This search aims to identify, among 15 crystals of space group P-6m2, one whose elastic constant C11 equals 85.62 GPa within 6.00 GPa. The elastic constant C11 of each candidate is computed individually with PBE+D3(BJ) in the unnamed code. Earlier calculations provide the mean nearest-neighbour distance for every candidate. These values are given in the following table.

```
candidate    mean nearest-neighbour distance (Å)
In2SeS                                    2.5971
ZrWTe2S2                                  2.6496
TaTeS                                     2.6402
WMoSe4                                    2.5301
HfMoS4                                    2.4762
Ga2TeSe                                   2.5114
HfTaSe4                                   2.6372
TaNbW2Se4S4                               2.5000
ReW3Se8                                   2.5309
ReMo3S8                                   2.3984
TiMoS4                                    2.4091
NbTeSe                                    2.6951
CrMoS4                                    2.3419
GaTlS2                                    2.4836
WMoSe2S2                                  2.4687
```

For crystals of space group P-6m2, the elastic constant C11 is mostly lower where the mean nearest-neighbour distance is larger, according to earlier results. This relation informs the selection.

The first calculation concerns WMoSe2S2. Its elastic constant C11 comes out at 218.12 GPa.

The result lies above the target. Moving to a larger mean nearest-neighbour distance, the next candidate is NbTeSe (2.6951 Å), which gives 86.00 GPa.

This crystal is therefore the one sought, and the search ends here.